Searching among crystals that contain boron for a chosen band gap

Among 9 crystals that contain boron, is there one whose band gap comes to 8.931 eV, within 0.200 eV? The band gap of each candidate is worked out in turn, using TPSS in Quantum ESPRESSO 7.5. Each structure had first been relaxed with r2SCAN, a separate method from that used for the calculations themselves.

The mean atomic mass of each candidate is already known, and is listed below.

\begin{tabular}{lrr}
\hline
candidate & structure & mean atomic mass (u) \\
\hline
AlBN2 & P-4m2 & 16.45 \\
B2O3 & Cmc2\_1 & 13.92 \\
YScBN3 & Pm & 31.12 \\
ScCo3B2 & P6/mmm & 40.56 \\
Al2BN3 & P3m1 & 17.80 \\
YB6 & Pm-3m & 21.97 \\
NaBO2 & P2\_1/c & 16.45 \\
Al2BP3 & P3m1 & 26.28 \\
AuBO2 & P3m1 & 59.94 \\
\hline
\end{tabular}

For crystals that contain boron, past results indicate that the mean atomic mass and the band gap tend to move in opposite directions. A higher mean atomic mass therefore points to a smaller band gap, which informs the next choice.

1. For YScBN3, the first crystal calculated, the band gap is 1.005 eV.
2. That is too low, so the next candidate should have a lower mean atomic mass: B2O3, with 13.92 u. It gives 8.924 eV.

B2O3 meets the target with 8.924 eV, after two runs.